**Determination of the pressure giving a set mean nearest-neighbour distance for TiMoN2 (P-3m1)**

Question: at which pressure does the mean nearest-neighbour distance of TiMoN2 (P-3m1) reach 2.1274 Å, within 0.0010 Å? Answered by calculations with MACE-MPA-0 in MACE. Only the settings 0, 5, 10 and 15 GPa are available for calculation.

The first run is at 0 GPa and gives 2.1453 Å. It is known that pressure usually brings the atoms closer together. With the value too high, the search moves to 10 GPa, which gives 2.1279 Å. This is within the tolerance, and the search ends.